Which of 13 crystals of two elements has an elastic constant C11 of 105 GPa, within 10 GPa? To find out, we calculate the elastic constant C11 of one candidate after another with PET-OMat-S in UPET.

The following table lists the volume per atom of each candidate, taken from earlier calculations.

\begin{tabular}{lrr}
\hline
candidate & structure & volume per atom (Å³) \\
\hline
Ti3Cu & Pm-3n & 15.548 \\
Si11C & R3 & 18.327 \\
CaO & rock salt & 14.172 \\
CdSe & rock salt & 23.744 \\
Al7Pb & P4/mmm & 18.878 \\
YSn3 & Cu3Au type & 26.359 \\
RuS2 & Pa-3 & 15.032 \\
Fe3Ge2 & P-6m2 & 13.681 \\
Si5Ge & I-4m2 & 20.886 \\
Mg3Ni & Cu3Au type & 17.595 \\
GaRu3 & I4/mmm & 13.992 \\
Co3Rh & R-3m & 11.904 \\
Ac3Ge & P6\_3/mmc & 35.103 \\
\hline
\end{tabular}

Among crystals of two elements, a larger volume per atom has mostly gone together with a lower elastic constant C11 in earlier results. The search uses this as a guide.

1. For RuS2, the first crystal calculated, the result is 390 GPa.
2. To bring the value down, we go to a larger volume per atom. The candidate Ac3Ge, at 35.103 Å³, gives 43 GPa.
3. To bring the value up, we go to a smaller volume per atom. The candidate CdSe, at 23.744 Å³, gives 107 GPa.

This crystal therefore meets the requirement, which completes the search.